The question considered here is which biaxial strain in the (010) plane brings the volume per atom of SiCO4 (P2) to 9.56 Å³, to within 0.02 Å³. It is answered by calculations in the unnamed plane-wave code with PBEsol. Runs were possible at -3.6, -2.4, -1.2 and 0 % only, and the discussion below is confined to these settings.

The first calculation, at -2.4 %, gives 9.25 Å³. At 0 %, the calculation gives 9.55 Å³. This setting was selected because the preceding value was too low and because stretching a crystal usually gives it more volume. This lies within the tolerance, and the search therefore ends after two runs.